The question was which of 15 crystals that contain hafnium has a density of 9.899 g/cm³, within 0.300 g/cm³. I calculated the density one candidate at a time with SevenNet-l3i5 in SevenNet 0.13.0. Each candidate's mean atomic mass was known in advance:

| candidate | structure | mean atomic mass (u) |
|---|---|---|
| HfNbPb2O6 | R3m | 78.2 |
| Zr2HfCrN4 | R3m | 58.6 |
| HfTi4Nb5Si6 | Amm2 | 62.7 |
| ZrHfNb2WN5 | Imm2 | 70.9 |
| HfSi2SnO8 | Cmmm | 40.1 |
| Zr2Hf2CN2 | R3m | 82.8 |
| HfTi2PbO6 | R32 | 57.7 |
| HfCo2MoSi2 | Pmn2_1 | 74.7 |
| Hf3GeO8 | P-43m | 61.3 |
| HfSi3O8 | R3m | 32.6 |
| HfNbPb2O6 | P4mm | 78.2 |
| HfPbSO2 | P4/mmm | 89.9 |
| Hf3O | P6_322 | 137.9 |
| ZrHfTi2S8 | P2 | 51.8 |
| Ba2SrHf3O9 | P-3m1 | 69.4 |

For crystals that contain hafnium, previous results suggest that the mean atomic mass and the density mostly rise together. Candidates with a higher mean atomic mass should therefore have a higher density, and I chose on that basis.

I started with HfNbPb2O6 (P4mm), which gave 9.105 g/cm³. With the result too low, Zr2Hf2CN2 came next because of its higher mean atomic mass (82.8 u). It gave 9.751 g/cm³. Since this is within the tolerance, this crystal is the answer, found after two runs.